Calculations with LCBOP in LAMMPS are used to find the biaxial strain in the (001) plane that brings the mean nearest-neighbour distance of C (diamond) to 1.5247 Å within 0.0020 Å. Calculations are available only at the following settings: -2.4, -1.2, 0, +1.2 and +2.4 %.

At 0 %, the initial run gives 1.5438 Å.

With the result too high, the next setting is chosen on the side indicated by physics: stretching a crystal usually moves its atoms apart. The run at -1.2 % returns 1.5334 Å.

Using a linear estimate from the last two runs, the target lies at about -2.2 %. The nearest available setting, -2.4 %, gives 1.5241 Å.

The result agrees with the target of 1.5247 Å within the tolerance, so no further runs are needed.